At which biaxial strain in its plane does the band gap of SbAsTe2S (single layer) reach 0.85 eV, within 0.01 eV? Calculations with PBE in Quantum ESPRESSO 7.5 answer this. Calculations are available only at the following settings: -1, 0, +1 and +2 %.

The first run, at 0 %, gives 0.80 eV.

This is too low, and one run does not show which way to go. A second run at +2 % gives 0.63 eV.

Drawing a straight line through the last two results puts the target near -0.6 %. At the nearest setting, -1 %, the result is 0.85 eV.

Here the result meets the tolerance, and the search ends.